Calculations with Stillinger-Weber (LAMMPS) were run on one candidate after the other to find which of 10 crystals that contain zinc has a Debye temperature of 267 K, with a tolerance of 6 K.

For reference, the table below lists the volume per atom of all candidates, taken from earlier calculations.

```
candidate	volume per atom (Å³)
Zn6Cd2SeS7 (Cm)	21.44
Zn2Hg2Te3S (Pmm2)	28.46
ZnCd5Te3Se3 (Cm)	29.78
Zn3Hg2Te5 (I-4m2)	30.41
ZnCd4S5 (Cm)	23.74
ZnCd2HgTe4 (P3m1)	32.36
Zn3CdTeSe2S (Cm)	24.66
Zn2Hg3Te4Se (Imm2)	30.35
ZnCd3TeSe2S (Cm)	27.11
Zn3CdSeS3 (Pm)	21.85
```

Since, for crystals that contain zinc, a larger volume per atom has mostly been found together with a lower Debye temperature, this trend served as a guide for the choice. To begin, ZnCd5Te3Se3 is taken, giving a Debye temperature of 224 K. Below target. Next is ZnCd3TeSe2S, chosen for its smaller volume per atom (27.11 Å³), with the result 259 K. Since the value is below the target, the next choice is Zn3CdTeSe2S, whose volume per atom is smaller at 24.66 Å³. The result is 282 K. No crystal meeting the criterion was found. Taken together, the computed results and the search rule place the required volume per atom between 24.66 Å³ and 27.11 Å³, and none of the candidates not yet computed lies in this window. The nearest value obtained was 259 K, for ZnCd3TeSe2S.